**Which of the zinc vacancies has the wanted defect formation energy?**

The task is to find, among 11 zinc vacancies, a crystal whose defect formation energy is 6.08 eV. A deviation of 0.20 eV is allowed. The calculations use PBE in VASP, one crystal after another.

The table lists the outward shift of the neighbours for each candidate. These values come from earlier calculations.

| candidate | crystal structure | defect | mean outward shift of neighbours (Å) |
|---|---|---|---|
| Zn5TeC2 | P-62m | Zn vacancy (site 2 of 2), −2% biaxial strain in the (0001) plane, cell of 23 atoms | 0.044 |
| ZnS | R3m | Zn vacancy (site 1 of 3), cell of 23 atoms | -0.001 |
| MnZn3 | P4/mmm | Zn vacancy (site 2 of 2), cell of 31 atoms | -0.039 |
| Zn4CdS5 | R3m | Zn vacancy (site 4 of 4), cell of 29 atoms | 0.011 |
| Zn4CdSeS4 | Imm2 | Zn vacancy (site 4 of 4), cell of 29 atoms | 0.012 |
| Mg2Zn3O5 | R3m | Zn vacancy (site 1 of 3), cell of 29 atoms | 0.245 |
| ZnAl2O4 | spinel | Zn vacancy, cell of 27 atoms | 0.095 |
| ZnCd2Te3 | P3m1 | Zn vacancy (site 2 of 2), cell of 35 atoms | -0.034 |
| HfZn2O4 | spinel | Zn vacancy, cell of 27 atoms | 0.201 |
| MnZn | CsCl type | Zn vacancy, cell of 31 atoms | -0.123 |
| MgZn3HgS5 | R3m | Zn vacancy (site 1 of 3), cell of 29 atoms | 0.011 |

What do earlier results tell us? For zinc vacancies, the defect formation energy is mostly higher when the outward shift of the neighbours is larger. We pick candidates with this in mind.

Start with the Zn vacancy in Zn4CdS5. Its defect formation energy is 4.04 eV.

This is too low. So we pick a crystal with a larger outward shift of the neighbours: the Zn vacancy in ZnAl2O4, with 0.095 Å. It gives 6.09 eV.

This crystal is the one we were looking for.